# Target mean nearest-neighbour distance of Fe3CoNi8 (Pmmm) and the corresponding biaxial strain in the (001) plane

The aim is to establish, by MACE-MPA-0 calculations in MACE, the biaxial strain in the (001) plane at which the mean nearest-neighbour distance of Fe3CoNi8 (Pmmm) equals 2.45 Å to within 0.01 Å. Runs are limited to -3.6, -2.4, -1.2 and 0 %, and no intermediate settings are available.

We began at −3.6 %, which gives 2.42 Å. Because stretching a crystal usually moves its atoms apart, a value that is too low points towards −1.2 %. That setting is run next and yields 2.48 Å.

A straight line through the last two runs reaches the target at about −2.4 %. The nearest available setting is −2.4 %, which gives 2.45 Å. The value falls within tolerance, which concludes the search after three runs.